The search covers 11 crystals of two elements. Target: a minimum direct gap of 1.2 eV, within 0.2 eV. Each candidate is calculated in turn, with PW91 in GPAW. Structure relaxation used a different method: PBEsol. The mean atomic mass of all candidates is already at hand:

| candidate | mean atomic mass (u) |
|---|---|
| CdS (zinc blende) | 72.2 |
| SrS (rock salt) | 59.8 |
| OsSe2 (Pnnm) | 116.1 |
| SiO2 (rutile) | 20.0 |
| BSb (zinc blende) | 66.3 |
| BN (zinc blende) | 12.4 |
| Ge3N4 (Fd-3m) | 39.1 |
| BP (zinc blende) | 20.9 |
| SiO2 (P3_121) | 20.0 |
| TiO2 (Pnma) | 26.6 |
| BAs (zinc blende) | 42.9 |

The choice is guided by earlier results for crystals of two elements. There, a higher mean atomic mass usually means a smaller minimum direct gap.

The first candidate is TiO2. Its minimum direct gap comes out at 3.3 eV. Too high. SrS, with a higher mean atomic mass of 59.8 u, comes next. It yields 2.9 eV. That is too high. The next candidate has a higher mean atomic mass: CdS, at 72.2 u. It gives 1.1 eV. This crystal meets the target of 1.2 eV. The search stops.